We looked for a crystal with a minimum direct gap of 3.212 eV, give or take 0.100 eV, among 12 crystals that contain potassium. Candidates were calculated one by one with HSE06@PBE in GPAW. These calculations start from structures that were relaxed with PBEsol beforehand.

The candidates and their known values of mean atomic mass are listed below.

| candidate | structure | mean atomic mass (u) |
|---|---|---|
| KLiMoO4 | Cm | 29.43 |
| K2SnF6 | P-3m1 | 34.54 |
| K2PtCl6 | P4/mnc | 54.00 |
| KPH2SO3 | Cm | 19.02 |
| K4TeSe | R-3m | 60.49 |
| KLi3H8N4 | I-4 | 7.75 |
| K2NbSbO6 | Pmm2 | 38.89 |
| KLiZnS2 | I-4m2 | 35.11 |
| KLiO2 | P6_3/mmc | 19.51 |
| K2TaNbO6 | Fm-3m | 44.80 |
| CsKPb2Br6 | P4/mmm | 106.58 |
| K2LiInCl6 | P4/mmm | 41.27 |

Among crystals that contain potassium, a higher mean atomic mass has mostly gone with a smaller minimum direct gap in earlier results, and the search uses that as a guide.

We start with K2TaNbO6, which gives 3.678 eV.

The result is above the target, so the next candidate should have a higher mean atomic mass. K2PtCl6, with 54.00 u, comes out at 3.175 eV.

That fits, so the search stops with this crystal.